I want to find the strain along [11-20] under uniaxial stress at which CdS (wurtzite) has a volume per atom of 25.11 Å³, within 0.02 Å³. For this I use PBE+D3(BJ) in Quantum ESPRESSO. Keep in mind that the only settings I am able to compute are -2, -1, 0, +1 and +2 %.

I begin at -1 %, which gives 25.15 Å³. Since the value is too high and stretching a crystal usually gives it more volume, I shift to -2 %. The result there is 25.06 Å³. No available setting works here. The target of 25.11 Å³ falls between the results of the neighbours -2 % and -1 %, and neither is within the tolerance. The closest is -1 % at 25.15 Å³. Interpolating linearly, I would expect the target at roughly -1.4 %.